## Volume per atom of ZnHgS2 (P2) as a function of strain along [001] under uniaxial stress

The strain along [001] under uniaxial stress at which the volume per atom of ZnHgS2 (P2) reaches 19.692 Å³, within 0.010 Å³, is sought by calculations with PBEsol in VASP 6.6.1. No settings other than -2.4, -1.2, 0, +1.2 and +2.4 % can be used for runs.

At 0 %, a value of 19.797 Å³ is obtained in the first run. Because stretching a crystal usually gives it more volume, and the value so far is too high, the search was moved to −1.2 %. A value of 19.746 Å³ was found.

A linear estimate from the last two runs places the target at about −2.5 %. The run is made at −2.4 %, the nearest available setting, and gives 19.695 Å³. The target of 19.692 Å³ is thereby met within the tolerance. No further runs are needed.